My aim was to find a crystal among 9 crystals that contain tellurium with a minimum direct gap of 0.452 eV, allowing a deviation of 0.100 eV. Each candidate was calculated separately with GLLB-SC in GPAW 26.7.0. The atomic positions and cell shapes come from a relaxation that I had done before with PBEsol. Since the mean atomic mass was already available for all candidates, I collected it in this table.

| candidate | structure | mean atomic mass (u) |
|---|---|---|
| MgZn5Te3S3 | P3m1 | 69 |
| SnPbTeS | R3m | 121 |
| Mg2TeSe | P-4m2 | 64 |
| MgZnCd4Te4Se2 | P3m1 | 101 |
| Zn5CdTe5Se | P3m1 | 96 |
| Pb4TeSe2S | Cm | 143 |
| SrTe2C2N2 | C2/c | 56 |
| WMo2TeO12 | Cm | 43 |
| Zn2Pb2Te2SeS | P3m1 | 114 |

My choice was guided by a trend in earlier results for crystals that contain tellurium: those with a higher mean atomic mass mostly have a smaller minimum direct gap. The search started with MgZnCd4Te4Se2, whose minimum direct gap turned out to be 1.260 eV. Because the result was too high, I looked for a higher mean atomic mass and chose SnPbTeS at 121 u. I got 0.413 eV. This crystal is the one I was looking for, so the search ended there.